Looking for the biaxial strain in the (0001) plane that gives Cd2PI (R3m) a strain normal to the plane of 0.651 % (within 0.100 %). Using PBEsol in GPAW. The available settings are -1.5, -0.75, +0.75 and +1.5 %. Nothing in between can be run.

First calculation at +0.75 % gives -0.473 %.
So far the value is too low. We know that a crystal that is stretched in a plane usually gets thinner across it. That points to -0.75 %, which gives 0.479 %.
Closer, still short. Further to -1.5 %. Result: 0.963 %.
No setting meets the target. The target of 0.651 % lies between the results for -1.5 % and -0.75 %. Neither result is within the tolerance. The closest is -0.75 %, with 0.479 %. A straight line between the two results reaches 0.651 % at about -1.02 %.